## Search over pressure for a chosen density of GeS (rock salt)

The density of GeS (rock salt) was to be brought to 4.891 g/cm³, within 0.040 g/cm³, by choosing the pressure. Each run used PET-OMAD-S in UPET. Runs were possible only at 0, 5, 10 and 15 GPa.

A first calculation at 0 GPa returned 4.566 g/cm³.

The last value came out too low. As pressure raises the density, the appropriate side was clear, and 10 GPa produced 5.123 g/cm³.

The last two results, joined by a straight line, pointed to about 5.8 GPa. The nearest setting was 5 GPa, which gave 4.867 g/cm³.

This was close enough to 4.891 g/cm³ to end the search. In total it took three runs.